**Crystals of three elements screened by onset of strong absorption**

We seek, among 11 crystals of three elements, one whose onset of strong absorption is 2.686 eV within 0.200 eV, calculating the onset of strong absorption of one candidate at a time with mBJ in VASP. The crystal structures were relaxed beforehand with HSE06. Band gap of the candidates, from earlier calculations:

```
candidate         structure  band gap (eV)
TiSnO3                 P4mm          1.585
GeSiO3     cubic perovskite          3.317
GeCO4                   I-4          7.502
Mg5HgO6               P-6m2          0.896
SrSnO3               I4/mcm          3.468
Mg3BN3               P4/mmm          1.288
GeSnO3     cubic perovskite          2.837
ZrGeO3     cubic perovskite          2.329
LaInO3     cubic perovskite          1.796
SiGeO4                  I-4          7.788
CaHF                 P4/nmm          5.717
```

Earlier results for crystals of three elements show that those with a larger band gap mostly have a higher onset of strong absorption. This guides the choice among the candidates.

Run 1, GeSnO3: 3.866 eV.

Since the last result is too high, the next candidate has a smaller band gap: TiSnO3, at 1.585 eV, giving 2.806 eV.

This meets the target of 2.686 eV, so the search ends with this crystal.